### Searching films that contain gallium for a given band gap

Target: a band gap of 1.21 eV, within 0.08 eV. Candidates: 13 films that contain gallium. Method: PBEsol in VASP, one calculation at a time.

The table lists the mean nearest-neighbour distance of each candidate. The values come from earlier calculations.

| candidate | crystal structure | film | mean nearest-neighbour distance (Å) |
|---|---|---|---|
| CaGaN(100) | P4/nmm | 8.8 Å | 2.00 |
| Al2Ga2P3Cl3(100) | C2 | 5.1 Å | 2.35 |
| Ga5As2P3(100) | C2 | 13.1 Å | 2.40 |
| AlGa2P3(11-20) | P3m1 | 3.9 Å | 2.28 |
| Al3Ga2AsP4(11-20) | R3m | 7.8 Å | 2.34 |
| Ga3In2As3P2(010) | Imm2 | 8.1 Å | 2.44 |
| Al2Ga2SbAs3(11-20) | R3m | 4.1 Å | 2.43 |
| Ga2In3Sb2As3(11-20) | R3m | 8.6 Å | 2.58 |
| AlGaInAu2(0001) | – | 13 Å, Al at the surface | 2.61 |
| GaInSbAs(11-20) | P3m1 | 6.5 Å | 2.54 |
| AlGa2Sb3(010) | Imm2 | 13.0 Å | 2.64 |
| Ta3Ga2(100) | P4/mbm | 13.7 Å | 2.57 |
| Al4GaP5(11-20) | R3m | 3.9 Å | 2.29 |

Earlier results for films that contain gallium show a trend. Those with a larger mean nearest-neighbour distance mostly have a smaller band gap. This guides the choice.

1. The first candidate is Ga2In3Sb2As3(11-20). Its band gap comes out at 0.81 eV.
2. The value falls short. The choice moves to a smaller mean nearest-neighbour distance: Ga3In2As3P2(010), at 2.44 Å. It gives 0.79 eV.
3. The result for Ga3In2As3P2(010) moved away from the target. This goes against the rule of thumb. So the mean nearest-neighbour distance is not all that counts. The search goes on. Since the result is too low, the next candidate has a smaller mean nearest-neighbour distance. This is Al3Ga2AsP4(11-20), with 2.34 Å. Its result: 1.15 eV.

This crystal matches the target 1.21 eV. The search stops after three runs.